**Selecting among crystals that contain chlorine by shear modulus**

Which of 14 crystals that contain chlorine has a shear modulus of 13.5 GPa, within 1.0 GPa? We answer this by calculating the shear modulus of one candidate after another with SevenNet-l3i5 in SevenNet.

Values of mean nearest-neighbour distance for all candidates, known from earlier calculations, are collected in the table below.

```
candidate,structure,mean nearest-neighbour distance (Å)
Mg4AsCl5,P-62m,2.533
Rb6Br5Cl,C2/m,3.578
Na2HCl,R-3m,2.651
Al2Cl5F,I4/mmm,2.176
Y4PClO4,C2/m,2.381
Y4AsClO4,C2/m,2.383
CsPbBrCl2,P4/mmm,3.135
Y4SbClO4,C2/m,2.423
BiSbN2Cl2,Cmmm,2.315
In4PClO4,C2/m,2.268
Ni2NCl,P4_2,1.946
CsRbHfCl6,F-43m,2.751
Cu2BrCl,P3m1,2.362
Cs2RbCl3,I4/mmm,3.419
```

Earlier results for crystals that contain chlorine show that those with a larger mean nearest-neighbour distance mostly have a lower shear modulus. This guides the choice of candidates. The first candidate is Y4SbClO4, with a calculated shear modulus of 24.1 GPa. Being above the target, the result calls for a larger mean nearest-neighbour distance. The next candidate, CsRbHfCl6 at 2.751 Å, gives 3.8 GPa. Linear estimation from the last two results points to a mean nearest-neighbour distance of about 2.594 Å. We take Na2HCl, whose mean nearest-neighbour distance of 2.651 Å is the closest available, and obtain 12.1 GPa. A straight line through the two most recent results meets the target at a mean nearest-neighbour distance near 2.634 Å. The nearest remaining candidate, Mg4AsCl5 with 2.533 Å, gives 12.2 GPa. The search ended without a match. The results so far and the rule that guided the search place the wanted crystal at a mean nearest-neighbour distance between 2.423 Å and 2.533 Å, but none of the untried candidates falls in that range. The closest value came from Mg4AsCl5, at 12.2 GPa.